Adjustment of biaxial strain in the (001) plane to reach a specified volume per atom for In4SbAs2P (Cm)

The biaxial strain in the (001) plane at which the volume per atom of In4SbAs2P (Cm) reaches 28.92 Å³, within 0.04 Å³, is determined from PBEsol calculations performed with Quantum ESPRESSO. Calculations were restricted to -2.25, -1.5, -0.75 and 0 %.

At -2.25 %, a value of 28.24 Å³ is obtained. Because stretching a crystal usually gives it more volume and the current value was too low, -1.5 % was chosen for the next run, giving 28.47 Å³. From a straight line through the two most recent results, the target is expected at about -0.03 %. At 0 %, the nearest available setting, 28.94 Å³ is obtained. The target of 28.92 Å³ is thus met within the tolerance, and no further runs were required.